I search 13 crystals that contain chromium for a net spin moment per atom of 0.841 μB, within 0.050 μB, calculating each candidate in turn with PBEsol in VASP 6.6.1.

The mean nearest-neighbour distance of each candidate is known from earlier calculations and is listed below.

| candidate | structure | mean nearest-neighbour distance (Å) |
|---|---|---|
| ZnCrSe2 | P3m1 | 2.4483 |
| CrSb | NiAs type | 2.6915 |
| CrInCoCu | P4mm | 2.5238 |
| CrGe2SeS2 | Immm | 2.5856 |
| CrInAsO6 | P312 | 1.9148 |
| Cr3Se4 | C2/m | 2.4969 |
| CrMoN3F3 | Cm | 1.7662 |
| Na3Cr3GeO8 | P2/m | 2.0284 |
| SrNdCrO4 | I4mm | 2.0640 |
| ZnCr2O4 | I4_1/amd | 1.9613 |
| Cr2AlGaO6 | R3 | 1.9107 |
| CrCoBi2O6 | P4mm | 1.9831 |
| MgCr2O4 | I4_1/amd | 1.9649 |

Among crystals that contain chromium, a larger mean nearest-neighbour distance has mostly gone with a larger net spin moment per atom in earlier results, and this guides my choice.

First I calculate CrInAsO6 and get 0.222 μB.

The result is below the target. Next is ZnCrSe2, with a larger mean nearest-neighbour distance of 2.4483 Å, which gives 1.000 μB.

The result is above the target. Next is SrNdCrO4, with a smaller mean nearest-neighbour distance of 2.0640 Å, which gives 0.857 μB.

This crystal meets the target, and I end the search.